This memo records a search among 12 crystals of space group P-43m for a minimum optical phonon frequency of 38.1 cm⁻¹ within 7.0 cm⁻¹, calculating one candidate at a time with PBE in GPAW 26.7.0. Mean nearest-neighbour distance for each candidate, from earlier calculations:

| candidate | mean nearest-neighbour distance (Å) |
|---|---|
| Si3SnC4 | 1.9527 |
| Al4Sb3P | 2.5394 |
| Sn5C3 | 2.3470 |
| Rb4SnS4 | 2.8549 |
| Ge7Sn | 2.5341 |
| NbAg3S4 | 2.4237 |
| Mg4TeSe3 | 2.6329 |
| Ge5C3 | 2.1074 |
| Si3Ge5 | 2.4407 |
| NaCaIn3P4 | 2.6700 |
| Si5C3 | 2.0013 |
| Cd4Te3Se | 2.7652 |

Guide for crystals of space group P-43m: a larger mean nearest-neighbour distance mostly means a lower minimum optical phonon frequency, according to earlier results. The search starts with Al4Sb3P, which gives 70.6 cm⁻¹. The last value is too high. Moving to a larger mean nearest-neighbour distance, the next candidate is NaCaIn3P4, with 2.6700 Å. It gives 61.9 cm⁻¹. To bring the value down, a crystal with a larger mean nearest-neighbour distance is taken: Cd4Te3Se, at 2.7652 Å. Its result is 36.6 cm⁻¹. This crystal is the one sought. The search is complete.